Which share of B replaced by Al gives BN (P-6m2) the volume per atom we want

I ran rev-vdW-DF2 in VASP to find the share of B replaced by Al at which BN (P-6m2) reaches a volume per atom of 10.6 Å³. The tolerance was 0.2 Å³. Any run would have to use one of 0, 33.3, 50, 83.3 and 100 %.

The first run, at 83.3 %, gives 11.8 Å³.

The value is above the target. With a single run the direction is unclear, so I tried 33.3 %. That gives 10.0 Å³.

A straight line through the last two runs reaches the target at about 50 %. The nearest available setting is 50 %, which gives 10.7 Å³.

This one is within the tolerance. The search is finished.